Among 13 crystals of space group I-4m2 that contain carbon I want to find one with an elastic constant C33 of 189.86 GPa, within 20.00 GPa. The elastic constant C33 is computed with PET-OMat-S in UPET for one candidate after another. I start from the formation energy of the candidates, which is known from earlier calculations:

| candidate | formation energy (eV/atom) |
|---|---|
| Si2SnC3 | 0.171 |
| Ge2SnPb2C | 0.665 |
| Ti2Ru2CN | −0.376 |
| Si5C | 0.214 |
| NbSi4C5 | −0.065 |
| Ge4C | 0.416 |
| Ta4CN2 | −0.863 |
| Er2H2C | −0.228 |
| Si4GeC5 | −0.133 |
| Si5Ge2C3 | 0.189 |
| Si6PbC7 | 0.065 |
| Si2GeC3 | −0.048 |
| Ta2Nb2CN2 | −0.833 |

Earlier results for crystals of space group I-4m2 that contain carbon show that those with a higher formation energy mostly have a lower elastic constant C33. I use this to guide my choice. The first candidate is Ge2SnPb2C. It gives 66.78 GPa. The result is too low. The next candidate should have a lower formation energy, so I take Ge4C, with 0.416 eV/atom, and obtain 133.54 GPa. Drawing a straight line through the two latest points, I expect the target at a formation energy of about 0.206 eV/atom. I take Si5C, at 0.214 eV/atom, the nearest one left, and obtain 185.92 GPa. The result lies within the tolerance of the target, which makes this the crystal I wanted.